The aim is to find the biaxial strain in the (001) plane that gives Li2BeSiO4 (C222_1) a minimum direct gap of 5.752 eV, within 0.008 eV. This is worked out with a series of calculations using PBEsol in Quantum ESPRESSO. Only -1.5, -1, -0.5 and 0 % are available as settings for the runs.

The first run, at 0 %, gives 5.684 eV. The opening run sat at one end of the range of settings, and its value was too low. With only one direction left to explore, we move to -1 %, which produces 5.767 eV. The target lies between the results at -1 % and 0 %, so the next run is at -0.5 %, in between. It gives 5.726 eV. The search ends without a match. Settings -1 % and -0.5 % sit next to each other and bracket the target of 5.752 eV, but both results miss it by more than the tolerance. Of the two, -1 % comes closer, with 5.767 eV. Drawing a straight line between them puts the target at roughly -0.82 %.